Among 15 films that contain selenium, we look for an ionisation energy of 6.028 eV, within 0.040 eV. One candidate at a time, PBEsol calculations in the unnamed code give the ionisation energy. For each candidate, we already know the mean nearest-neighbour distance from previous calculations. The table collects these values.

```
candidate             crystal structure    film  mean nearest-neighbour distance (Å)
Be4CdSe2S3(11-20)                   R3m   7.2 Å                                2.109
ZnCdHg4Se6(010)                      Cm  12.8 Å                                2.540
Cd3SeS2(11-20)                    P-3m1   3.9 Å                                2.495
Ga2HgSe2(010)                      C2/m   5.6 Å                                2.522
PdSeS(010)                       Pca2_1   5.7 Å                                2.268
MgSe(110)                     rock salt  11.7 Å                                2.615
Zn4HgTe2Se3(11-20)                  R3m   4.2 Å                                2.447
Ge3SnTe2Se2(010)                     Cm  10.3 Å                                2.634
Zn2CdHg3Se3S3(10-10)               P31m  12.4 Å                                2.407
ZnGaAgSe3(010)                       Cm   8.0 Å                                2.408
MgZnSe2(10-10)                     R-3m   5.5 Å                                2.423
HfTiSe4(010)                         Pc  12.9 Å                                2.558
Zn4BeTe2Se3(100)                   Imm2   8.1 Å                                2.394
BaAgSeF(100)                     P4/nmm   4.3 Å                                2.560
Ge4Sn2Te3Se3(010)                    Cm   6.3 Å                                2.639
```

Among films that contain selenium, a larger mean nearest-neighbour distance mostly goes with a lower ionisation energy, according to earlier results. This guides which candidate we try.

1. For Ge3SnTe2Se2(010), the first candidate, we get 4.646 eV.
2. Too low, so we pick PdSeS(010), with a smaller mean nearest-neighbour distance of 2.268 Å, and get 5.298 eV.
3. Since the value is too low, we try Be4CdSe2S3(11-20), which has a smaller mean nearest-neighbour distance (2.109 Å). It gives 6.043 eV.

The search therefore ends with this crystal as the one we are looking for.